## Finding a crystal with a given volume per atom among crystals of two elements

This page records a search among 11 crystals of two elements for a volume per atom of 58.878 Å³, with a tolerance of 0.600 Å³. Each candidate is calculated in turn with PBE in the unnamed plane-wave code. For every candidate, the mean atomic mass is known in advance and is listed below.

| candidate | structure | mean atomic mass (u) |
|---|---|---|
| CsH2 | P6/mmm | 45.0 |
| TeO | P4/nmm | 71.8 |
| GaAs2 | P4/mmm | 73.2 |
| MgRe | zinc blende | 105.3 |
| BAs | P4_2/mnm | 42.9 |
| W3N4 | Pm-3m | 86.8 |
| PbSe | Fmm2 | 143.1 |
| AlO2 | F-43m | 19.7 |
| Be3Ga2 | Pm-3m | 33.3 |
| Si2C | F-43m | 22.7 |
| MnAs | NiAs type | 64.9 |

The choice is guided by earlier results for crystals of two elements, in which candidates with a higher mean atomic mass mostly have a larger volume per atom.

Starting with GaAs2, the result is 24.939 Å³. The result is too low. Choosing a higher mean atomic mass, we take PbSe, whose mean atomic mass is 143.1 u, and get 58.477 Å³. The calculation for PbSe gives 58.477 Å³, which meets the target, so the search ends here after two runs.